Matching a target density within a set of crystals of space group C2/m

We have 10 crystals of space group C2/m and want the one with a density of 4.7 g/cm³, allowing 0.4 g/cm³. The density is calculated with PBE in SIESTA for one candidate at a time. We already know the mean atomic mass of all candidates. They are listed below.

| candidate | mean atomic mass (u) |
|---|---|
| V2Mn2O7 | 29 |
| MgS2 | 29 |
| Co3NiSi8 | 38 |
| V2Co3Cu3 | 59 |
| HfZnO3 | 58 |
| Ga2Ru3Sb2 | 98 |
| Hf4CN3 | 96 |
| Ag | 108 |
| Ca6MgAu | 58 |
| CoPt2Rh | 138 |

For crystals of space group C2/m, a higher mean atomic mass mostly goes with a higher density, according to earlier results. This helps us decide which candidate to try.

For Ga2Ru3Sb2, our first candidate, the calculation gives 8.4 g/cm³.

Since we are above the target, we move to a lower mean atomic mass and try V2Co3Cu3, with a mean atomic mass of 59 u. This gives 8.4 g/cm³.

We need a lower result, which points to a lower mean atomic mass. V2Mn2O7, with 29 u, gives 3.8 g/cm³.

From a linear estimate based on the last two runs, the target should lie at a mean atomic mass near 35 u. The closest candidate left is Co3NiSi8, with 38 u. Its result is 4.9 g/cm³.

That is close enough to the target of 4.7 g/cm³, so the search ends with this crystal after four runs.